**Sr2TiO4 (I4/mmm): determination of the pressure that yields a target change in volume per atom**

This section describes a search for the pressure that brings the change in volume per atom of Sr2TiO4 (I4/mmm) to -1.348 %, with a tolerance of 0.200 %. All runs use PBEsol in VASP. The available settings are limited to 2, 4, 6 and 8 GPa, and no runs are possible at other values.

The first run is made at 6 GPa and gives -3.876 %. With the value too low and the direction unknown, the next run is placed at 2 GPa, where -1.388 % is found. The target is thereby met within the tolerance, so no further runs are made.